How I found the pressure for a chosen mean nearest-neighbour distance in NiRuSi2 (P4/mmm)

To find the pressure that brings the mean nearest-neighbour distance of NiRuSi2 (P4/mmm) to 2.475 Å (within 0.001 Å), I ran a series of PBE calculations in CP2K. Runs are only possible at 0, 1.5, 3 and 6 GPa, so I'll stick to those.

First I tried 0 GPa. That gives 2.481 Å.

The result so far is too high, and pressure usually brings the atoms closer together. That points to 1.5 GPa, and the run there gave 2.475 Å.

That meets the target within the tolerance, after two runs.